We search for the pressure at which the band gap of Zr2Fe2AsI (R3m) reaches 0.520 eV within 0.020 eV, using PBE calculations in GPAW. The available settings are limited to 0, 2.5, 5 and 10 GPa.

The first run, at 2.5 GPa, gives 0.663 eV. Since one run alone does not reveal the direction and the value is too high, we try 5 GPa next and obtain 0.784 eV.

From a straight line through the two most recent runs, the target lies at roughly −0.5 GPa. At 0 GPa, the closest available setting, we find 0.534 eV. This satisfies the tolerance, and the search concludes.